The task is to find, among 8 crystals of two elements, one whose volume per atom is 18.90 Å³, within 0.40 Å³. Candidates are calculated one after another with BP86+D3(BJ) in GPAW 26.7.0. For each candidate, the mean atomic mass is known in advance:

```
candidate    structure  mean atomic mass (u)
ZnS           wurtzite                 48.72
GaAs          wurtzite                 72.32
SbAs               R3m                 98.34
HfS2         CdI2 type                 80.87
GaN           wurtzite                 41.87
CoO        zinc blende                 37.47
TiSe2        CdI2 type                 68.60
MoS2          P6_3/mmc                 53.36
```

The choice is guided by earlier results for crystals of two elements, where a higher mean atomic mass mostly went along with a larger volume per atom. The calculation for GaAs, our first candidate, gives a volume per atom of 22.24 Å³. That result is too high, so a crystal with a lower mean atomic mass comes next: MoS2, whose mean atomic mass is 53.36 u. It gives 16.15 Å³. A linear estimate based on the last two results gives a mean atomic mass of about 61.92 u. The closest remaining candidate, TiSe2 with 68.60 u, gives 18.97 Å³. That matches the target within the tolerance. This crystal is the one we were looking for.